### A survey of crystals that contain arsenic for a prescribed minimum direct gap

To find a crystal with a minimum direct gap of 2.35 eV, within 0.07 eV, among 10 crystals that contain arsenic, the candidates are calculated successively with r2SCAN0 in the unnamed plane-wave code. The structures used here are those obtained from a previous relaxation with r2SCAN.

The table below gives the mean atomic mass of every candidate, which is known in advance.

| candidate | mean atomic mass (u) |
|---|---|
| AlInBAs3 (Cm) | 62.90 |
| Al5SbAsP3 (R3m) | 42.45 |
| In5SbAsP3 (R3m) | 86.37 |
| Ga5SbAsP3 (R3m) | 63.82 |
| B5SbAsP3 (R3m) | 34.37 |
| Ga3AlAs4 (P3m1) | 66.98 |
| Al2In2BiAs3 (Amm2) | 89.67 |
| Ga5AsP3N (Imm2) | 53.05 |
| Al2In2SbAs3 (Amm2) | 78.77 |
| GaInAs2 (P3m1) | 83.60 |

Among crystals that contain arsenic, a higher mean atomic mass has in earlier results mostly gone together with a smaller minimum direct gap. The search draws on this tendency.

1. The first candidate is Ga5SbAsP3, for which the minimum direct gap comes out as 1.41 eV.
2. To raise the result, the search moves to a lower mean atomic mass, selecting B5SbAsP3 (34.37 u). The value obtained is 3.08 eV.
3. On a linear estimate, the target should be met at a mean atomic mass near 47.24 u. Al5SbAsP3, with a mean atomic mass of 42.45 u, is the nearest of the remaining crystals and gives 2.35 eV.

The result matches the target of 2.35 eV, so this crystal is the one sought.